Matching the strain normal to the plane of Mg14SnSb (Amm2) to a target through the biaxial strain in the (001) plane

Using VASP and PBEsol, we sought the biaxial strain in the (001) plane at which the strain normal to the plane of Mg14SnSb (Amm2) comes to -0.8 %, with a tolerance of 0.2 %. We can run at -2.4, -1.2, +1.2 and +2.4 % and at no other setting.

Starting at -1.2 %, we obtain 0.8 %. +2.4 % is run next, because the value is too high and a crystal that is stretched in a plane usually gets thinner across it. It gives -2.1 %. A linear estimate from the last two runs puts the target at about +0.8 %, so we run the closest setting, +1.2 %, and get -0.9 %. The target, -0.8 %, is met within tolerance, and the search ends.